Among 11 crystals that contain gallium, which one reaches an effective hole mass of 0.081 mₑ within 0.010 mₑ? rSCAN calculations in VASP test one candidate at a time. Relaxation of the crystal structures was done first, with PBEsol.

From earlier calculations, the candidates have the following values of minimum direct gap:

\begin{tabular}{lrr}
\hline
candidate & structure & minimum direct gap (eV) \\
\hline
AlGa2Sb2P & I-4m2 & 0.92 \\
Al3Ga4N7 & R3m & 2.95 \\
Al2Ga3P5 & Imm2 & 2.01 \\
Al2Ga3Sb5 & Imm2 & 0.94 \\
Al3Ga3InAs7 & Cm & 1.31 \\
AlGaSbP & R3m & 0.81 \\
Al3Ga4As7 & R3m & 1.32 \\
AlGa7Sb8 & P-4m2 & 0.59 \\
GaC2N & P222\_1 & 0.95 \\
Al3Ga3InSb7 & Cm & 0.91 \\
AlGa2P2N & Cm & 0.82 \\
\hline
\end{tabular}

Earlier results for crystals that contain gallium show that those with a larger minimum direct gap mostly have a larger effective hole mass. This guides the choice among the candidates.

The first candidate is Al2Ga3P5, with an effective hole mass of 0.282 mₑ.

The result is too high. A crystal with a smaller minimum direct gap follows, Al3Ga4As7 at 1.32 eV, and gives 0.172 mₑ.

A straight line through the two latest results gives about 0.75 eV for the minimum direct gap. The nearest candidate left, AlGaSbP at 0.81 eV, gives 0.170 mₑ.

Since the value lies above the target, AlGa7Sb8 is chosen next for its smaller minimum direct gap of 0.59 eV. It yields 0.081 mₑ.

This crystal meets the target of 0.081 mₑ within the tolerance and is the one that was looked for.